### Finding a target minimum direct gap among crystals of space group Cm

Here we have 13 crystals of space group Cm. We want one whose minimum direct gap is 1.3 eV, give or take 0.1 eV. The runs use r2SCAN in GPAW 26.7.0, one candidate at a time. The mean nearest-neighbour distance of every candidate is known from earlier calculations. Here they are.

| candidate | mean nearest-neighbour distance (Å) |
|---|---|
| Mg2ZnCdS4 | 2.402 |
| AlGa3In2As6 | 2.483 |
| Ta2O5 | 1.936 |
| CaMg2CdO4 | 2.028 |
| In4As3P | 2.599 |
| Ge2SnTe2Se | 2.741 |
| Al8AsP7 | 2.377 |
| KPH2SeO3 | 1.523 |
| Cd4TeSe3 | 2.670 |
| ZnCdHg3Te4Se | 2.700 |
| Si5Ge6Pb | 2.422 |
| Zn2CdHgS4 | 2.383 |
| Ga3InSbAs3 | 2.505 |

Earlier results hold a useful hint for crystals of space group Cm. Those with a larger mean nearest-neighbour distance tend to have a smaller minimum direct gap. So the mean nearest-neighbour distance guides the search.

We start with KPH2SeO3. The result is 4.6 eV. The value is above the target. Next comes Al8AsP7, whose mean nearest-neighbour distance is larger at 2.377 Å. The result is 1.9 eV. A linear estimate through the two most recent results gives a mean nearest-neighbour distance of about 2.567 Å. Of the candidates still available, In4As3P lies nearest at 2.599 Å, and its result is 0.3 eV. Linear estimate puts the mean nearest-neighbour distance at about 2.460 Å, so AlGa3In2As6 (2.483 Å) is next. It gives 0.7 eV. The straight line through the last two results reaches the target at a mean nearest-neighbour distance of about 2.309 Å, and Zn2CdHgS4 (2.383 Å) is closest among those left. It gives 1.3 eV. So this is the crystal we were looking for.